Question: which of 10 crystals that contain phosphorus has a volume per atom of 25.53 Å³, within 0.50 Å³? The volume per atom is calculated with rev-vdW-DF2 in VASP 6.6.1, one candidate at a time. Known mean atomic mass of the candidates:

| candidate | mean atomic mass (u) |
|---|---|
| AlPSe4 (I222) | 62.31 |
| P2S3 (Pnma) | 31.63 |
| Ta2P3 (P-6m2) | 90.96 |
| AlBP2 (Cmm2) | 24.93 |
| P2Te2Se (R-3m) | 79.22 |
| Ga2PN (P4/mmm) | 46.11 |
| P8Se11S (P1) | 57.43 |
| B4PN3 (Imm2) | 14.53 |
| Mn2As3P2BrCl2 (Cm) | 54.74 |
| ScGa2B3P6 (P3m1) | 33.56 |

Among crystals that contain phosphorus, a higher mean atomic mass mostly goes with a larger volume per atom, according to earlier results. The choice of the next candidate follows this trend.

1. The search begins with AlPSe4, for which the calculated volume per atom is 27.55 Å³.
2. Too high. Moving to a lower mean atomic mass, Mn2As3P2BrCl2 (54.74 u) is calculated next and gives 21.63 Å³.
3. From the last two results, a linear estimate places the target at a mean atomic mass of about 59.73 u. The candidate nearest to this is P8Se11S, with a mean atomic mass of 57.43 u. It gives 24.06 Å³.

Search ended without a match. From the results obtained and the search rule, the wanted crystal should have a mean atomic mass between 57.43 u and 62.31 u. No untried candidate falls in this interval. Closest result: P8Se11S, with 24.06 Å³.